Calculations with PET-MAD-S 1.6 in UPET are made one candidate at a time to find which of 10 crystals of space group P3m1 has a shear modulus of 5.9 GPa, within 1.0 GPa.

Previously calculated values of volume per atom are as follows.

| candidate | volume per atom (Å³) |
|---|---|
| Si5Ge6C | 19.70 |
| InBP2 | 18.14 |
| GeSnPb2 | 35.33 |
| CdSnTeSe | 34.19 |
| Nb5MoAs3C3 | 14.09 |
| Zn3CdTe2Se2 | 27.12 |
| MgZn3Te2Se2 | 26.67 |
| Zn4TeSeS2 | 22.52 |
| Ga4Sb2AsP | 25.14 |
| Ta2GeSnC2 | 17.05 |

As a guide, earlier data on crystals of space group P3m1 show that the shear modulus is mostly lower for those whose volume per atom is larger. The first candidate is Zn3CdTe2Se2, with a calculated shear modulus of 21.2 GPa. Too high. Moving to a larger volume per atom, the next candidate is CdSnTeSe (34.19 Å³), with a result of 6.0 GPa. This crystal therefore meets the criterion, and the search stops after two runs.